**Identification of a crystal with the required density of states at the Fermi level among crystals that contain titanium**

Among 12 crystals that contain titanium, one with a density of states at the Fermi level of 1.5 states/eV per atom within 0.1 states/eV per atom is searched for. Each candidate is calculated in turn with PBE using VASP 6.6.1. All structures had been relaxed with PBEsol before the values were calculated. Each candidate is listed below together with its known mean atomic mass.

```
candidate	structure	mean atomic mass (u)
Ti2FeSe2S2	C2/m	53.4
TiCo	P4/nmm	53.4
Ti4In2BO	P-3m1	56.0
TiTa	P3m1	114.4
TiAg	P4/nmm	77.9
Ti4In2CO	P-3m1	56.1
Ca2TiMoO6	P4/mmm	32.0
Ca2TiCrO6	P4/mmm	27.6
TiTa	CsCl type	114.4
HfTi2NiSi4	Pm	55.7
TiTa	R-3m	114.4
TiTa	Cmmm	114.4
```

Earlier results for crystals that contain titanium show that those with a higher mean atomic mass mostly have a higher density of states at the Fermi level. This is used to guide the choice of candidates.

For TiAg, the first candidate, the density of states at the Fermi level comes out as 0.6 states/eV per atom. The result is too low. TiTa (P3m1), whose mean atomic mass is higher at 114.4 u, follows and gives 1.5 states/eV per atom. This matches 1.5 states/eV per atom within the tolerance, so the search is concluded with this crystal.